# Controlling the volume per atom of ZrTiTe4 (P2/m) through the strain along [001] under uniaxial stress

The aim was to find the strain along [001] under uniaxial stress at which the volume per atom of ZrTiTe4 (P2/m) reached 27.812 Å³ within 0.030 Å³. This was determined from rev-vdW-DF2 calculations in VASP 6.6.1. The grid of settings comprised -2, -1, 0, +1 and +2 % only.

A first calculation was made at 0 % and gave 28.121 Å³. The result was too high. It is known that stretching a crystal usually gives it more volume. The search therefore moved to -1 %, and this run gave 27.966 Å³.

A linear estimate from the last two runs placed the target near -2.0 %, so the next run was made at -2 %, the closest available setting. It gave 27.813 Å³. This agreed with the target of 27.812 Å³ within the tolerance, and no more runs were needed after three runs.